At which biaxial strain in the (010) plane does the volume per atom of Zn4TeSeS2 (Pmm2) come to 21.81 Å³, within 0.04 Å³? This is determined here by calculations with TPSS, carried out in VASP. Only the settings -3, -2, -1 and 0 % were available for the runs.

At −2 %, the first calculation gives a value of 22.05 Å³. At this point the result is too high. It is known that stretching a crystal usually gives it more volume. This points the search toward −3 %, where the value is 21.80 Å³. The result lies within the tolerance, and the search is complete after two runs. If one interpolates between the runs, 21.81 Å³ is obtained exactly at approximately −2.96 %.